Here the task is to find, among 9 crystals that contain phosphorus, a crystal with a minimum direct gap of 2.699 eV, within 0.080 eV. The minimum direct gap is calculated in FLEUR with PBEsol, candidate by candidate. Before these calculations, the structures were relaxed with PBE. The search can draw on the mean atomic mass of each candidate, already known and given in the table below.

| candidate | structure | mean atomic mass (u) |
|---|---|---|
| AlInAsP | Pmm2 | 61.92 |
| BP | wurtzite | 20.89 |
| AlIn4P5 | Imm2 | 64.11 |
| NaLaPI | P4/mmm | 79.94 |
| LiPF6 | R-3 | 18.99 |
| Li6AsP | P-6m2 | 18.44 |
| GaP | wurtzite | 50.35 |
| AlP | wurtzite | 28.98 |
| K2NaGaP2 | Ibam | 38.81 |

The choice of candidates rests on earlier results for crystals that contain phosphorus: in these, a higher mean atomic mass usually comes with a smaller minimum direct gap.

For AlIn4P5, the first candidate, the calculated minimum direct gap is 0.757 eV. Since the value is too low, K2NaGaP2 is chosen next for its lower mean atomic mass of 38.81 u. It yields 1.226 eV. This is too low, so a crystal with a lower mean atomic mass comes next: BP, with a mean atomic mass of 20.89 u. It gives 2.690 eV. This crystal is therefore the one sought, and the search ends.